Question: which share of O replaced by S gives ScBO3 (R-3c) a maximum zone-centre vibration frequency of 1200.9 cm⁻¹, to within 10.0 cm⁻¹? Runs with the unnamed plane-wave code at the PBE level settle it. No setting other than 33.3, 66.7, 83.3 and 100 % can be run.

First result: 809.4 cm⁻¹, at 100 %. With the first run at an extreme setting and its value too low, the search can only continue to one side. 83.3 % gives 1127.9 cm⁻¹. Right direction, too short a step. Going on to 33.3 % gives 1232.4 cm⁻¹.

With the target between the values at 33.3 % and 83.3 %, a run at 66.7 % follows, giving 1205.2 cm⁻¹. The result is within tolerance, which ends the search after four runs. Between the runs, an interpolation puts exactly 1200.9 cm⁻¹ near 67.6 %.